### A crystal with a set Debye temperature among crystals of space group Imm2 that contain tin

One at a time, 11 crystals of space group Imm2 that contain tin are calculated with SevenNet-l3i5 in SevenNet until one reaches a Debye temperature of 207.44 K, within 20.00 K.

From earlier calculations, the candidates have the following mean nearest-neighbour distances:

| candidate | mean nearest-neighbour distance (Å) |
|---|---|
| Si2Ge3Sn | 2.4610 |
| TiSiGeSnO8 | 1.8698 |
| HfSiGeSnO8 | 1.8803 |
| MoSnTe2S2 | 2.5625 |
| SiGeSnPbO8 | 1.8805 |
| Ge7Sn3 | 2.5467 |
| Ag7AuSn | 2.8988 |
| Zn3Sn2O5 | 2.0475 |
| HfGa2Cu2SnO8 | 2.0261 |
| Ag4Au4Sn | 2.9230 |
| Hf2SiSnO8 | 1.9246 |

Within crystals of space group Imm2 that contain tin, earlier results indicate that the Debye temperature is mostly lower where the mean nearest-neighbour distance is larger. This guides which candidate comes next.

For HfSiGeSnO8, the first candidate, the Debye temperature comes out as 612.88 K. This is too high, so the next candidate has a larger mean nearest-neighbour distance: MoSnTe2S2, at 2.5625 Å. It gives 121.78 K. Linear estimate: a mean nearest-neighbour distance of about 2.4435 Å. Nearest remaining candidate: Si2Ge3Sn, at 2.4610 Å, giving 294.12 K. A straight line through the last two results puts the target at a mean nearest-neighbour distance of about 2.5121 Å. Of the remaining candidates, Ge7Sn3 comes nearest, at 2.5467 Å, and gives 206.25 K. That matches the target of 207.44 K, so this is the crystal sought. The search ends after four runs.